## Selection of crystals that contain lithium by effective electron mass

Starting from 12 crystals that contain lithium, candidates were calculated one by one with PBE in GPAW to find one with an effective electron mass of 0.296 mₑ, within 0.010 mₑ. The table below lists the minimum direct gap of the candidates, taken from earlier calculations.

```
candidate      structure  minimum direct gap (eV)
CsLiPb2Cl6        P4/mmm                     2.20
NaLiTe            P4/nmm                     2.26
K2LiSb              Cmcm                     0.97
Li6CdCl8           Fm-3m                     4.20
Li3As           P6_3/mmc                     1.72
Ba2NaLiBi2         P-62m                     0.43
LiCuCl2             P3m1                     1.43
LiPbIO              C2/m                     2.50
LiPS3               C2/m                     2.09
Li2Te       antifluorite                     3.14
CsLi3S2            P-3m1                     2.85
LiAgCl2             R-3m                     2.88
```

In earlier results for crystals that contain lithium, those with a larger minimum direct gap mostly also had a larger effective electron mass, and this trend guided the search. The first calculation, for Li6CdCl8, gave an effective electron mass of 0.489 mₑ. This was too high, so a crystal with a smaller minimum direct gap came next: LiAgCl2, with a minimum direct gap of 2.88 eV. It gave 0.390 mₑ. A straight line through the last two results put the target at a minimum direct gap of about 1.63 eV. Of the crystals left, Li3As came nearest (1.72 eV), and it gave 0.290 mₑ. With this, the crystal matching 0.296 mₑ had been found, after three runs.